# Searching crystals that contain germanium for a given maximum atomic spin moment

I wanted one of 13 crystals that contain germanium with a maximum atomic spin moment of 7.0 μB, within 0.2 μB. The candidates were calculated one by one with PBE+U in VASP.

From earlier calculations we already know the volume per atom of every candidate:

```
candidate,structure,volume per atom (Å³)
Tl2CoGe2O6,C222_1,16.99
CrCuGeO4,P6_222,16.86
Gd2CoGe2,C2/m,20.53
MnTlGeO4,Pnma,14.49
Eu2Co3Ge5,Ibam,17.41
VGeCO5,P3_1,10.46
GdIr9Ge2,I4_1/amd,16.16
NaFeGeO4,P2_13,16.88
CrGePbO5,C2/c,13.00
Mn3CrGeO7,P6_3,11.95
MgNi2Ge2O8,P-3c1,13.07
Rb2Ni3GeF12,R-3m,15.47
Eu2Zn15Ge2,R-3m,17.36
```

Looking at earlier results for crystals that contain germanium, those with a larger volume per atom tend to have a larger maximum atomic spin moment. I used that to pick candidates.

1. First up: VGeCO5, with a maximum atomic spin moment of 2.7 μB.
2. That's too low, so next is a crystal with a larger volume per atom: GdIr9Ge2, at 16.16 Å³. It gives 6.9 μB.

This one meets the target of 7.0 μB, so the search ends here after two runs.